Finding the pressure that gives TiAl (P4/mmm) a target elastic constant C12

This page tracks a search for the pressure that brings the elastic constant C12 of TiAl (P4/mmm) to 73.8 GPa within 1.0 GPa, with each run done in UPET 0.3.1 at the PET-OMAD-S level. The calculations can only be carried out at 0, 2, 4, 6 and 8 GPa, so the answer has to come from among these settings.

At 2 GPa, the first calculation yields 64.6 GPa. Because the result is too low and the trend is not yet known, a second calculation follows at 6 GPa, with 73.6 GPa. That is close enough to the target of 73.8 GPa, and no further runs are needed.